**Finding the thickness of a film with (100) faces that gives MgZn3O4 (Imm2) a chosen minimum direct gap**

PBEsol calculations in SIESTA are used to find the thickness of a film with (100) faces at which the minimum direct gap of MgZn3O4 (Imm2) equals 1.46 eV to within 0.02 eV. Runs are available at 3.5, 5.2, 6.9 and 8.6 Å and at no other settings.

Starting at 6.9 Å, we get a result of 1.52 eV. That is above the target. To learn which way to go we need a second point, and at 8.6 Å the result is 1.45 eV. The result is close enough to the target of 1.46 eV, and no further runs are needed.